At which pressure does the lattice parameter c of RbLiTa2O6 (R32) reach 13.4961 Å, within 0.0200 Å? Calculations with PBEsol in VASP answer this. Runs can be performed at 0, 5, 10 and 20 GPa and at no other setting.

Starting at 0 GPa gives 13.8245 Å. So far the value is too high, and pressure usually shortens the lattice parameters. This points to 5 GPa, which gives 13.7425 Å. By a straight line through the last two results, the target lies at about 20.0 GPa. Run at the nearest setting, 20 GPa: 13.4997 Å. This meets the target within the tolerance, and no further runs are needed.

The runs above are tabulated in the order made.

| pressure (GPa) | c (Å) |
|---|---|
| 0 | 13.8245 |
| 5 | 13.7425 |
| 20 | 13.4997 |